Among 14 crystals that contain lanthanum, a crystal with a Young's modulus of 125 GPa, within 8 GPa, was sought. The Young's modulus was calculated for one candidate at a time with PBEsol in the unnamed plane-wave code. The table below lists the mean nearest-neighbour distance of each candidate as known from earlier calculations.

| candidate | mean nearest-neighbour distance (Å) |
|---|---|
| NaLaHf2O6 (P4/mmm) | 2.1941 |
| LaInSe3 (Pnma) | 2.7524 |
| La2TaN3O (Immm) | 2.1342 |
| Sr2LaRuO6 (R-3) | 2.1043 |
| LiLaIn6 (P4/mmm) | 3.1539 |
| LaZrN2 (R-3m) | 2.3580 |
| La2Zn (I4/mcm) | 3.0290 |
| LaTaO4 (P2_1) | 2.0572 |
| La2ZrPbO6 (R-3) | 2.1908 |
| LaCdGe (P6_3mc) | 2.8442 |
| LaBi (rock salt) | 3.2786 |
| CaLa2SiO6 (R-3) | 1.9675 |
| LaTaO4 (P2/c) | 2.0021 |
| LaTeF (P6_3mc) | 2.7214 |

For crystals that contain lanthanum, earlier results indicate that the Young's modulus tends to be lower when the mean nearest-neighbour distance is larger. This was used to select the next candidate. Starting with LaTeF, the Young's modulus comes out as 30 GPa. Since the value falls short of the target, La2ZrPbO6 was taken next because of its smaller mean nearest-neighbour distance of 2.1908 Å. The result is 116 GPa. A straight line through the last two points reaches the target at a mean nearest-neighbour distance of about 2.1353 Å. Among the candidates not yet calculated, La2TaN3O (2.1342 Å) is closest and yields 247 GPa. The search was stopped after three runs. According to the results so far and the rule used to select candidates, the sought crystal should have a mean nearest-neighbour distance in the range 2.1342 Å to 2.1908 Å. No untried candidate lies in this range, and the closest value obtained was 116 GPa, for La2ZrPbO6.